This search aimed to find the pressure that brings the lattice parameter a of InAlSb2 (R3m) to 4.539 Å, within 0.003 Å. All runs used PBE in CP2K. Calculations could be set up at 0, 0.5, 1, 1.5 and 2 GPa and at no other settings.

A first run was made at 0 GPa and gave 4.558 Å.
Because pressure usually shortens the lattice parameters and the last result was too high, the next setting followed directly: 0.5 GPa. Its run gave 4.540 Å.
It lay within the tolerance, and the search stopped there.